### Going through crystals of three elements for one with the wanted maximum zone-centre phonon frequency without LO shift

We want a crystal with a maximum zone-centre phonon frequency without LO shift of 504 cm⁻¹, within 10 cm⁻¹, from a list of 12 crystals of three elements. Method: MACE-MPA-0, program: MACE 0.3.16, one candidate per run. From earlier calculations we already know the mean nearest-neighbour distance for every candidate. Here they are:

| candidate | structure | mean nearest-neighbour distance (Å) |
|---|---|---|
| ZnGaFe6 | P2/m | 2.50 |
| CoNi6Pd | Pmm2 | 2.48 |
| GaCo2Re | Heusler | 2.53 |
| GaFe3Co4 | P4/mmm | 2.47 |
| Mn2Fe2N | Pmma | 2.01 |
| Zn3CdO4 | P-43m | 2.04 |
| Ca2SO | Pmma | 2.57 |
| TiTa5Ru6 | P2/m | 2.66 |
| ZrSi3O8 | P2/m | 1.83 |
| LaNbC2 | P4/mmm | 2.46 |
| FeCo3Si4 | R3 | 2.30 |
| LaAgO2 | R-3m | 2.17 |

For crystals of three elements, past results show mean nearest-neighbour distance and maximum zone-centre phonon frequency without LO shift mostly moving in opposite directions: a larger mean nearest-neighbour distance, a lower maximum zone-centre phonon frequency without LO shift. That steers the search.

1. First candidate: Ca2SO, with a maximum zone-centre phonon frequency without LO shift of 356 cm⁻¹.
2. That falls short. Trying a smaller mean nearest-neighbour distance with FeCo3Si4 (2.30 Å) gives 411 cm⁻¹.
3. The linear estimate points to a mean nearest-neighbour distance of about 1.84 Å. Closest among the rest is ZrSi3O8, with 1.83 Å. Result: 887 cm⁻¹.
4. A straight line through the last two results puts the target at a mean nearest-neighbour distance of about 2.21 Å. Of those left, LaAgO2 (2.17 Å) is closest, and it gives 510 cm⁻¹.

This one fits 504 cm⁻¹ within the tolerance, so the search ends here after four runs.